At what strain along [11-20] under uniaxial stress does the density of Hg2TeSe (P3m1) reach 8.146 g/cm³, within 0.006 g/cm³? We answer this with Stillinger-Weber calculations in LAMMPS. Runs are limited to -2.4, -1.2, 0, +1.2 and +2.4 %, and no intermediate settings are available.

The initial calculation at 0 % yields 8.182 g/cm³. Physically, stretching a crystal usually lowers its density. As the value so far is too high, the next run was made with +1.2 %, which yields 8.149 g/cm³. With this, the target of 8.146 g/cm³ is met within the tolerance, and the search stops here.